At which share of Hf replaced by Zr does the volume per atom of HfN (rock salt) come to 11.49 Å³, within 0.03 Å³? We settle this by calculations with r2SCAN in VASP. Calculations are available only at the following settings: 0, 25, 50, 75 and 100 %.

Starting at 25 %, the result is 11.63 Å³.

This is too high, and from one run alone we cannot tell which way to go. A second run at 50 % gives 11.78 Å³.

From a linear estimate based on the last two runs, the target should be reached near 2 %. The closest setting we can use is 0 %, and it yields 11.48 Å³.

The result lies within the tolerance of the target value, so no further runs are needed.

The table below lists every run described above, in the order in which it was carried out.

```
share replaced (%)  volume per atom (Å³)
25                                 11.63
50                                 11.78
0                                  11.48
```